**Isotopically pure lattice thermal conductivity at 300 K of CdS (zinc blende) as a function of pressure**

At which pressure does the isotopically pure lattice thermal conductivity at 300 K of CdS (zinc blende) come to 16.3 W/(m K), within 0.2 W/(m K)? Calculations with PBEsol in GPAW 26.7.0 are used to answer this. Only the following settings can be computed: 0, 0.5, 1 and 2 GPa.

The first run, at 0 GPa, gives 16.8 W/(m K). The first run used the setting at one end of the range. Its value was too high. Only settings on one side are left, so 1 GPa is next. It gives 15.0 W/(m K). A linear estimate based on the last two runs gives roughly 0.28 GPa. The next run uses 0.5 GPa, nearest to that, and yields 16.2 W/(m K). The result lies close enough to the target of 16.3 W/(m K), so no further run is needed.